**Setting the strain normal to the plane of SnPbSeS (R3m) through the biaxial strain in the (0001) plane**

At which biaxial strain in the (0001) plane does the strain normal to the plane of SnPbSeS (R3m) reach -0.827 %, within 0.200 %? We answer this with PET-MAD-S 1.6 calculations in UPET. Only the settings -1.6, -0.8, +0.8 and +1.6 % can be used.

First run: +1.6 %, giving -1.810 %. The current result is too low. It is known that a crystal that is stretched in a plane usually gets thinner across it. This points to -0.8 %, which gives 0.921 %.

A linear estimate from the last two runs puts the target near +0.74 %. We run at +0.8 %, the closest setting, and get -0.918 %. That is close enough to -0.827 %. No further runs are needed.